Exercise: which of 10 films with (010) faces has an ionisation energy of 5.33 eV, within 0.05 eV? The ionisation energy is calculated with PBEsol in VASP 6.6.1, one candidate at a time. Each candidate's band gap is known from earlier calculations and is shown in the table.

| candidate | crystal structure | film | band gap (eV) |
|---|---|---|---|
| RuAs2(010) | Pnnm | 15.4 Å | 0.18 |
| ZnCd2SeS2(010) | Imm2 | 6.1 Å | 1.61 |
| Ga3AsPN(010) | Cm | 7.3 Å | 1.51 |
| Ga5InAs6(010) | Cm | 6.1 Å | 0.18 |
| Zn2CdHgS4(010) | Cm | 3.9 Å | 2.41 |
| Cd3HgTe4(010) | Cm | 9.2 Å | 1.37 |
| Al3Ga2InN6(010) | Cm | 9.6 Å | 2.09 |
| Y2Al4Ga3N9(010) | – | 14 Å, Y at the surface | 1.14 |
| CdHg2Te3(010) | Imm2 | 13.8 Å | 0.56 |
| LuTaO4(010) | P2/c | 10.8 Å | 4.07 |

Among films with (010) faces, a larger band gap mostly goes with a higher ionisation energy. This is known from earlier results, and it guides our choice.

1. The search begins with Al3Ga2InN6(010), which gives 6.08 eV.
2. The value exceeds the target. Next is Cd3HgTe4(010), with a smaller band gap, namely 1.37 eV. The calculation gives 5.32 eV.

With 5.32 eV, Cd3HgTe4(010) meets the target. The search is over after two runs.